### Si11Ge (P-4m2) and its density: a scan of biaxial strain in the (001) plane

The density of Si11Ge (P-4m2) is calculated at several values of biaxial strain in the (001) plane with revPBE in GPAW, until it reaches 2.47 g/cm³ to within 0.01 g/cm³. Results can only be obtained for 0, +1.2, +2.4 and +3.6 %.

The initial calculation, at 0 %, returns 2.51 g/cm³. At this stage the result is too high. It is known that stretching a crystal usually lowers its density, so the search moved to +1.2 %, which gave 2.47 g/cm³. That is close enough to the target of 2.47 g/cm³, and the search stops after two runs.